**Selection of a crystal with a chosen density from crystals that contain germanium**

This search runs through 13 crystals that contain germanium to find a density of 2.422 g/cm³, allowing 0.200 g/cm³. Calculations with PBE in VASP 6.6.1 are done for one crystal at a time. For all candidates, the mean atomic mass is known in advance. The values are as follows.

```
candidate,structure,mean atomic mass (u)
ZnGeH6,Imma,18.0
HfNiGe5,P4/mmm,85.8
Pd3PtSi2Ge2,Pm,89.5
Pt2SiGe,Pmc2_1,122.7
MnGeSb2TeSe4,Cm,90.5
ZrHfGe2Se8,P2,87.2
HfGeO4,P2_1/m,52.5
Sc2GeSe4,I-4m2,68.3
EuGe2,P6/mmm,99.1
Ge6SnTe6Se,Cm,99.9
HfSi4GeN8,R3m,34.0
Hf3WSi5Ge3,P2,89.8
Ti2SiGe,P4/mmm,49.1
```

Earlier results for crystals that contain germanium show that those with a higher mean atomic mass mostly have a higher density. This guides the choice.

For the first candidate, Ti2SiGe, the calculated density is 5.344 g/cm³. The result exceeds the target. The next candidate should have a lower mean atomic mass, and ZnGeH6, at 18.0 u, is chosen. It yields 2.334 g/cm³. ZnGeH6 meets the target with 2.334 g/cm³.